The goal here is to find, among 14 crystals of space group Pmn2_1, one with a Debye temperature of 438 K, within 8 K. Candidates were calculated one after another with MACE-MPA-0 in MACE 0.3.16.

Previous calculations already provide the mean nearest-neighbour distance for all candidates. They are collected in the table.

| candidate | mean nearest-neighbour distance (Å) |
|---|---|
| Ni2SiGe | 2.32 |
| CoPdSi2 | 2.32 |
| Pt2SiGe | 2.47 |
| TiPtSiGe | 2.51 |
| TaNbO4 | 1.99 |
| NbIr2MoSi2 | 2.46 |
| ZrSiSnC | 2.19 |
| NiPdGe | 2.46 |
| CoAuSi2 | 2.35 |
| HfTiN | 2.15 |
| Pd2SiGe | 2.49 |
| Ti2PdPtSi2 | 2.50 |
| HfNiGe2 | 2.48 |
| HfWO5 | 1.92 |

Earlier data on crystals of space group Pmn2_1 point the way here. Those with a larger mean nearest-neighbour distance mostly show a lower Debye temperature. The search begins with NbIr2MoSi2, which gives 397 K. Since the value is too low, the next candidate should have a smaller mean nearest-neighbour distance. That is CoAuSi2, at 2.35 Å, and it yields 306 K. With CoAuSi2 the value went the wrong way, contrary to the rule of thumb. Clearly the mean nearest-neighbour distance does not decide everything, and the search goes on. Since the value is too low, the next candidate should have a smaller mean nearest-neighbour distance. That is TaNbO4, at 1.99 Å, and it yields 435 K. That settles it. This crystal is the one looked for, after three runs in total.